Calculations with PBEsol in ABINIT were used to find the pressure that brings the mean nearest-neighbour distance of InCuSe2 (P-4m2) to 2.434 Å within 0.001 Å. The computed settings are restricted to 0, 0.5, 1, 1.5 and 2 GPa.

A first run was made at 2 GPa. It gives 2.429 Å. It is known that pressure usually brings the atoms closer together. As the value so far is too low, the next run used 1.5 GPa and yielded 2.434 Å. The deviation from the target of 2.434 Å is within the tolerance, and the search ends after two runs.